Our goal: tune the pressure until the volume per atom of SrZr3O6 (R32) comes to 12.650 Å³, to within 0.050 Å³. Each run is a PBEsol calculation done in VASP 6.6.1. The settings we can run are 0, 5, 10 and 15 GPa, and those are the only ones available to us.

First we try 0 GPa. The result is 13.024 Å³. The value so far is too high. We know that pressure lowers the volume per atom, so the next setting should be on the side this points to. That is 5 GPa, and it gives 12.626 Å³. Close enough, so no further runs are needed.